## SrZrAl2O6 (P4/mmm): choosing the pressure to reach a target volume per atom

This section describes a search: at which pressure does the volume per atom of SrZrAl2O6 (P4/mmm) come to 10.076 Å³, within 0.010 Å³? The calculations were done with rigid-ion Morse, using LAMMPS 22 Jul 2025. For this question the available settings are 0, 2, 4 and 6 GPa. Intermediate values cannot be run.

The search begins at 0 GPa, with a result of 10.172 Å³.

The result so far is too high, and pressure lowers the volume per atom. On that basis the search continues with 2 GPa, which returns 10.076 Å³. This is within the tolerance, so the search ends here.